Matching a target Debye temperature within crystals that contain sulfur

I search 15 crystals that contain sulfur for a Debye temperature of 207.73 K ± 10.00 K, calculating one candidate after another with PBEsol in Quantum ESPRESSO. Earlier calculations give the volume per atom of each candidate:

```
candidate     structure  volume per atom (Å³)
YVS4           I4_1/amd                 23.26
Cd4Se3S            P3m1                 27.37
K2S        antifluorite                 32.54
ScAgS2             P3m1                 20.05
Li8SeS3           Pm-3m                 15.66
AlPS4               I-4                 21.82
MgPbS2             Pmmn                 21.73
MgZn2SeS2         I-4m2                 21.29
PbS           NiAs type                 26.05
OsS2               Pnnm                 15.22
YInS2               R3m                 24.60
PtS            P4_2/mmc                 18.26
KLaS2              R-3m                 28.11
CaHfSO2          P4/mmm                 16.73
Ca4TeS3           Pm-3m                 24.74
```

Earlier results for crystals that contain sulfur show that those with a larger volume per atom mostly have a lower Debye temperature. I use this to guide the choice.

First, ScAgS2: 271.43 K. Above the target, so the next candidate should have a larger volume per atom. AlPS4, at 21.82 Å³, gives 310.54 K. Against the rule of thumb, AlPS4 moved the value away from the target. The volume per atom does not decide everything. Being too high, the result calls for a larger volume per atom. Cd4Se3S, with 27.37 Å³, gives 186.98 K. Drawing a straight line through the last two points, I expect the target at a volume per atom of roughly 26.44 Å³. I pick PbS (26.05 Å³) and get 210.11 K. This crystal fits the requirement. Search complete.